At what biaxial strain in the (0001) plane does the minimum direct gap of InAlN2 (R-3m) equal 2.10 eV to within 0.03 eV? This is determined by LDA calculations in FLEUR MaX-R8.1. The atomic positions and cell shapes come from an earlier relaxation with PBEsol. The set of permitted settings is restricted to -1, 0, +1 and +2 %.

At +2 % the calculation yields 1.88 eV. An extreme setting was used first and gave a value below the target. The search is thus confined to the settings on the opposite side, of which 0 % is taken next. It yields 2.15 eV. Bracket: 0 % to +2 %. Next run at +1 %: 2.02 eV. No available setting meets the tolerance. The target 2.10 eV lies between the results for 0 % and +1 %, which are neighbouring settings, but neither result is close enough. The closer of the two is 0 %, with 2.15 eV. Linear interpolation between the two results reaches the target at about +0.4 %.